Our goal: tune the biaxial strain in its plane until the band gap of CrCl3 (single layer) comes to 4.100 eV, to within 0.007 eV. Each run is an HSE06 calculation done in VASP 6.6.1. The geometry of each crystal comes from an earlier relaxation with PBEsol. The list of possible settings is short: 0, +1, +2 and +3 %. Nothing outside that list can be run.

At 0 %, our first calculation comes out at 4.114 eV. Starting at the edge of the available settings gave a value above what we want. Nothing lies past that edge, so the search can only continue inward, with +1 %. That run gives 4.079 eV. The target lies between the results for 0 % and +1 %, which are neighbouring settings, but neither result is within the tolerance. The closest is 0 %, with 4.114 eV. A straight line between the two results reaches 4.100 eV at about +0.4 %.